**The biaxial strain in its plane at which WTeSe (single layer) reaches a target maximum zone-centre phonon frequency without LO shift**

At which biaxial strain in its plane does the maximum zone-centre phonon frequency without LO shift of WTeSe (single layer) come to 264.0 cm⁻¹? We accept results within 0.5 cm⁻¹. The calculations use PBE in Quantum ESPRESSO 7.5. Only the following settings are possible for the runs: 0, +1, +2 and +3 %.

We start at 0 %. The result is 273.4 cm⁻¹. The search started at one end of the range, and the result was too high. That leaves only the settings on one side. I chose +1 % for the next run. The result was 270.4 cm⁻¹. The last two runs give a linear estimate of about +3.1 %. The nearest available setting is +3 %. It gives 264.2 cm⁻¹. So the target of 264.0 cm⁻¹ is met within the tolerance. It took three runs.